Finding the biaxial strain in the (001) plane that gives MgSiAs2 (I-42d) the wanted minimum direct gap

The question here is which biaxial strain in the (001) plane gives MgSiAs2 (I-42d) a minimum direct gap of 1.638 eV, within 0.030 eV, and we settled it with v2-sregTM calculations in VASP 6.6.1. Before the calculations, the structures were relaxed with a different method, HSE06. The available runs are restricted to -3, -1.5, 0, +1.5 and +3 %, and intermediate settings were not computed.

A first calculation at 0 % yields 1.337 eV. The value is below the target, but a single run gives no direction, so we tried −3 % next and obtained 1.628 eV. The result falls within the tolerance, so no further runs are needed. In total the search took two runs.